# Biaxial strain in the (10-10) plane needed to reach a target volume per atom in Ni4Si3Ge (R3)

We look for the biaxial strain in the (10-10) plane at which the volume per atom of Ni4Si3Ge (R3) equals 11.87 Å³, allowing a tolerance of 0.03 Å³. The answer comes from calculations with PET-OMat-S in UPET 0.3.1. Keep in mind that runs exist only for -3, -1.5, 0, +1.5 and +3 %, so the answer must be one of these settings.

Run one is made at +3 %. It gives 12.22 Å³. The value so far is too high. Since stretching a crystal usually gives it more volume, the next setting to try is 0 %, which gives 11.87 Å³. This is within the tolerance, so the search ends here.